### On the dependence of the lattice parameter a of Sc2AlP3 (P-6m2) on pressure

The aim is to find, by calculation with PET-OMAD-S in UPET, the pressure for which the lattice parameter a of Sc2AlP3 (P-6m2) equals 3.58 Å within 0.01 Å. Calculations are available at 0, 2.5, 5 and 10 GPa and at no other settings.

We begin at 2.5 GPa, where the calculation yields 3.61 Å.
With the current result too high, the next step follows from the fact that pressure usually shortens the lattice parameters. That step is 5 GPa, and its value is 3.58 Å.
That is close enough to the target of 3.58 Å, so no further run is needed.